The task is to find the biaxial strain in the (001) plane that brings the strain normal to the plane of ZrVSiGe (Pmm2) to −3.337 %, within 0.300 %. Each run is a PBE calculation in VASP. Only the settings -2.4, -1.2, +1.2 and +2.4 % are open to us.

The starting point is −2.4 %. There the value is 3.425 %. So far the value is too high. We know that a crystal that is stretched in a plane usually gets thinner across it. The search therefore moves to −1.2 %. The result is 1.481 %. We moved in the right direction, but too little. The next setting, +2.4 %, goes further. The result is −3.239 %. This falls within the tolerance. No further runs are needed.